The aim here is to identify, among 8 crystals that contain barium, a crystal whose Young's modulus equals 38.64 GPa within 9.00 GPa. Candidates are calculated one after another with vdW-DF-cx in SIESTA.

The table below lists the mean nearest-neighbour distance of each candidate, taken from earlier calculations.

```
candidate,structure,mean nearest-neighbour distance (Å)
BaAlSiH,P3m1,2.156
BaSrNb2O6,Fm-3m,2.200
BaNb2PbO6,Fm-3m,2.207
BaCaNb2O6,Fm-3m,2.191
Ba3PbO,Pm-3m,2.945
BaSrHfTiO6,F-43m,2.156
BaMgGe,half-Heusler,3.156
Ba2CuO2F,R-3m,2.241
```

Among crystals that contain barium, a larger mean nearest-neighbour distance has in earlier results mostly gone together with a lower Young's modulus. The search draws on this tendency. The search begins with BaAlSiH, whose Young's modulus is calculated to be 96.77 GPa. To lower the result, the search moves to a larger mean nearest-neighbour distance, selecting Ba2CuO2F (2.241 Å). The value obtained is 35.43 GPa. This identifies the crystal sought, and the search concludes after two runs.